# Target Fermi velocity of MoP (WC type): determination of the biaxial strain in the (10-10) plane

The biaxial strain in the (10-10) plane is sought at which MoP (WC type) has a Fermi velocity of 6.02 ×10⁵ m/s within 0.02 ×10⁵ m/s. Each run is a PBEsol calculation in GPAW. The choice of setting is restricted to 0, +1.5, +3 and +4.5 %.

First run: 0 %, with 6.25 ×10⁵ m/s. With the first run at an extreme setting giving too high a value, the search can continue on one side only. It continues with +1.5 %, which gives 6.18 ×10⁵ m/s. A straight line through the last two runs reaches the target at about +4.9 %. The nearest available setting, +4.5 %, gives 5.81 ×10⁵ m/s. The last two runs, joined by a straight line, reach the target at about +2.8 %. The run at +3 %, the nearest setting, yields 6.03 ×10⁵ m/s. The result is within the tolerance, so the search stops here, after four runs.

The runs are given below in the sequence in which they were performed.

| strain (%) | mean Fermi velocity (×10⁵ m/s) |
|---|---|
| 0 | 6.25 |
| 1.5 | 6.18 |
| 4.5 | 5.81 |
| 3 | 6.03 |